# Searching among crystals that contain tin for a chosen Young's modulus

The task is to find, among 16 crystals that contain tin, one whose Young's modulus equals 84 GPa to within 9 GPa. Candidates are calculated one after another with PET-MAD-S 1.6, using UPET.

Each candidate's mean nearest-neighbour distance is known from earlier work of this kind and is shown in the following table.

```
candidate     structure  mean nearest-neighbour distance (Å)
Ge2SnTe2Se        P-3m1                                 2.96
Si7SnC8            P3m1                                 1.90
SiGeSn2            Pmm2                                 2.56
Sn2Sb2Te5           P-1                                 2.97
Si12Ge3Sn           R3m                                 2.38
SiGeSn2            P3m1                                 2.58
Cu2ZnSnS4         I-42m                                 2.32
SiSnC3              R3m                                 1.86
GeSnTeS              Cm                                 2.60
Si6SnC9            P3m1                                 1.82
GeSnTeSe         P4/mmm                                 3.00
Ba2SnS4            Ama2                                 2.59
AuSn          CsCl type                                 3.04
Y2AlGe2Sn          C2/m                                 2.84
Zn3SnTe4          Pm-3m                                 2.95
Be2SiSnSb3As         P1                                 2.40
```

In crystals that contain tin, as earlier calculations show, a larger mean nearest-neighbour distance mostly coincides with a lower Young's modulus. The search takes this tendency as its guide.

Beginning with Si6SnC9, the Young's modulus is found to be 122 GPa. The result exceeds the target, and the search turns to a larger mean nearest-neighbour distance. The choice is Si7SnC8, at 1.90 Å, which yields 370 GPa. With Si7SnC8, the value moved in the wrong direction, a reminder that the mean nearest-neighbour distance is only a rough guide. The search proceeds. With the value above the target, AuSn is chosen for its larger mean nearest-neighbour distance of 3.04 Å. Its result is 10 GPa. A linear estimate from the last two results gives a mean nearest-neighbour distance of about 2.81 Å. Y2AlGe2Sn is nearest among those left. Its mean nearest-neighbour distance is 2.84 Å, and it gives 103 GPa. The target should lie near a mean nearest-neighbour distance of 2.88 Å, by a straight line through the last two results. Zn3SnTe4 has 2.95 Å, the nearest value left. The calculation gives 81 GPa. With this value close to 84 GPa, the search has found its crystal after five runs.